The question is which of 12 crystals that contain lanthanum has a formation energy of -1.417 eV/atom, within 0.100 eV/atom. The formation energy is calculated with PBEsol in VASP 6.6.1, one candidate at a time.

Earlier calculations give the volume per atom of each candidate, listed in the table below.

```json
[
  {"candidate": "La3YC (Pm-3m)", "volume per atom (Å³)": 28.867},
  {"candidate": "LaSmSb2Te2 (P4mm)", "volume per atom (Å³)": 29.206},
  {"candidate": "LaYIn2O6 (P4/mmm)", "volume per atom (Å³)": 13.800},
  {"candidate": "KLaHf2Se6 (P4/mmm)", "volume per atom (Å³)": 27.017},
  {"candidate": "LaMg2PO2 (I4/mmm)", "volume per atom (Å³)": 16.290},
  {"candidate": "LaMg3Si2 (P6/mmm)", "volume per atom (Å³)": 21.416},
  {"candidate": "La2MgSiO6 (R-3)", "volume per atom (Å³)": 10.940},
  {"candidate": "LaSe (rock salt)", "volume per atom (Å³)": 27.258},
  {"candidate": "La5PN4 (C2/m)", "volume per atom (Å³)": 19.901},
  {"candidate": "LaY5Al2O12 (Cm)", "volume per atom (Å³)": 13.215},
  {"candidate": "LaPtSb (P-6m2)", "volume per atom (Å³)": 24.660},
  {"candidate": "LaSc5Al2O12 (Cm)", "volume per atom (Å³)": 11.535}
]
```

The choice is guided by earlier results for crystals that contain lanthanum: in these, a larger volume per atom mostly comes with a higher formation energy.

First, La2MgSiO6 is calculated, giving a formation energy of -3.306 eV/atom.

Since the result falls short of the target, the next choice is LaMg3Si2, whose volume per atom of 21.416 Å³ is larger. It yields -0.211 eV/atom.

A straight line through the last two results puts the target at a volume per atom of about 17.334 Å³. Of the remaining candidates, LaMg2PO2 comes nearest with 16.290 Å³ and gives -2.134 eV/atom.

From a linear estimate, the target should correspond to a volume per atom of about 18.201 Å³. Next is La5PN4, whose volume per atom of 19.901 Å³ is nearest to that, giving -1.364 eV/atom.

This crystal is the one sought, which ends the search after four runs.